The target is a density of 6.55 g/cm³ ± 0.20 g/cm³ for SnC (wurtzite). The share of Sn replaced by Hf is varied and each setting is evaluated with PBEsol in CP2K. Calculations are available only at the following settings: 0, 16.7, 50, 83.3 and 100 %.

At 50 %, the initial calculation yields 8.27 g/cm³. Since the value is too high and its dependence on the setting is unknown, a second point at 83.3 % is calculated: 10.19 g/cm³.

A linear fit to the two most recent results places the target near 20 %. At 16.7 %, the nearest setting available, the result is 7.07 g/cm³. The linear estimate is 6 %. The nearest setting, 0 %, is calculated next and gives 6.54 g/cm³. With this result inside the tolerance, the search concludes after four runs.